This section looks for the share of In replaced by Al at which In8Te2Se3S3 (P3m1) has a density of 4.302 g/cm³. A deviation of 0.090 g/cm³ is allowed. The calculations use MACE-MPA-0+D3(BJ) in MACE. We were limited to runs at 0, 12.5, 50, 75 and 100 %.

The first run, at 0 %, gives 5.179 g/cm³. A value above the target at the end of the range leaves only one direction open. The run with 12.5 % comes next and gives 5.018 g/cm³. The last two runs define a straight line. This line reaches the target at roughly 68 %. The run at the nearest setting, 75 %, gives 3.848 g/cm³. I drew a straight line through the last two results. It meets the target at about 51 %. The nearest setting is 50 %, which gives 4.348 g/cm³. This value is close enough to 4.302 g/cm³. No further runs are needed.